# Tuning the minimum direct gap of InBiSe3 (single layer) by biaxial strain in its plane

We ask at which biaxial strain in its plane the minimum direct gap of InBiSe3 (single layer) reaches 1.371 eV, within 0.006 eV. PBEsol calculations in FLEUR answer this. We used structures relaxed with PBE. Calculations are available only at -1.6, -0.8, 0, +0.8 and +1.6 %.

The first run, at 0 %, gives 1.426 eV. Too high so far. With one run, the way is unclear. We test -0.8 %, which gives 1.435 eV. Wrong direction. The next setting, +0.8 %, lies on the other side and gives 1.372 eV. It matches the target of 1.371 eV within the tolerance. No further runs are needed.

A full list of the runs, in order, is given below.

```
strain (%),minimum direct gap (eV)
0,1.426
-0.8,1.435
0.8,1.372
```